Calculations with PBEsol in GPAW 26.7.0, one candidate at a time, are used to find which of 11 crystals that contain tantalum has a formation energy of -0.935 eV/atom, allowing 0.060 eV/atom.

The table below gathers the mean nearest-neighbour distance of each candidate, taken from earlier calculations.

\begin{tabular}{lrr}
\hline
candidate & structure & mean nearest-neighbour distance (Å) \\
\hline
TaSi2 & Cmcm & 2.52 \\
Na2TaNbO6 & Pmm2 & 2.03 \\
Ti2Ta2Si3Ge & Pmm2 & 2.56 \\
Li2TaVGa2S8 & C2/m & 2.37 \\
Zr2Ta & P3m1 & 2.89 \\
Ta3SiGe4 & P-43m & 2.45 \\
Ti2TaNbSi8 & C222 & 2.54 \\
Ta3Ir3SiGe2 & P-6 & 2.50 \\
Ta5NbN6 & Pmm2 & 2.21 \\
TaC & WC type & 2.26 \\
TaMoCO & P3m1 & 2.17 \\
\hline
\end{tabular}

In earlier calculations on crystals that contain tantalum, a larger mean nearest-neighbour distance has mostly been accompanied by a higher formation energy, which gives the search a sensible direction.

First in line is Ti2Ta2Si3Ge, with a calculated formation energy of -0.435 eV/atom. Being too high, the result points towards a smaller mean nearest-neighbour distance, so Li2TaVGa2S8 is tried next. Its mean nearest-neighbour distance is 2.37 Å, and it yields -0.919 eV/atom. That falls inside the tolerance, so this is the crystal the search set out to find.